Calculations with PET-MAD-S 1.6+D3(BJ) in UPET are used to find which of 12 crystals of 5 elements has a Young's modulus of 76 GPa. Candidates are taken one by one, and a deviation of up to 3 GPa is accepted.

Earlier calculations give the volume per atom for each candidate, as listed below.

| candidate | volume per atom (Å³) |
|---|---|
| Bi2Sb2TeSe3S2 (Cm) | 28.1 |
| NaLiTiMoO6 (R3) | 10.7 |
| Zn2Cd2SiGeS8 (C2/m) | 19.5 |
| AlGa6InAs4P4 (P1) | 21.8 |
| Al3Ga3Sb3As2P (P31m) | 25.0 |
| Ga6Cu2AsP3Te4 (Fmm2) | 23.5 |
| AlGa3In2As3P3 (P1) | 22.9 |
| MgCd3Te2SeS (Pmm2) | 29.8 |
| Cd2CuAg3Ge2Te8 (C2) | 30.8 |
| AlIn3SbAsP2 (Pmm2) | 26.5 |
| HgH4C3Br2N (P-1) | 15.2 |
| NaLiHfMoO6 (R3) | 11.4 |

The search relies on a trend seen in earlier results for crystals of 5 elements. Those with a larger volume per atom mostly have a lower Young's modulus.

1. The search starts with NaLiHfMoO6, which gives 146 GPa.
2. The result is above the target. A crystal with a larger volume per atom is next, Al3Ga3Sb3As2P at 25.0 Å³, and it gives 88 GPa.
3. Joining the last two results by a straight line suggests a volume per atom of about 27.8 Å³. Bi2Sb2TeSe3S2, at 28.1 Å³, is the nearest remaining candidate and gives 47 GPa.
4. The last two results, on a straight line, point to a volume per atom of about 25.9 Å³. Among those left, AlIn3SbAsP2 is closest with 26.5 Å³. Its result is 76 GPa.

That settles it: this is the crystal that was looked for.